# Adjusting strain along [100] under uniaxial stress to reach a target volume per atom in HfTi3O8 (Immm)

This search looks for the strain along [100] under uniaxial stress that brings the volume per atom of HfTi3O8 (Immm) to 10.916 Å³ within 0.004 Å³. All runs use PBEsol in the unnamed code. For now, the runs are limited to the settings -0.8, 0, +0.8 and +1.6 %.

Starting at 0 %, the calculation gives 10.859 Å³.

At present the value is too low. Physics tells us that stretching a crystal usually gives it more volume, so +0.8 % comes next. Its result is 10.887 Å³.

The linear estimate through the last two points is about +1.63 %. At +1.6 %, the nearest setting available, the result is 10.915 Å³.

The search is complete after three runs, since the value meets the tolerance.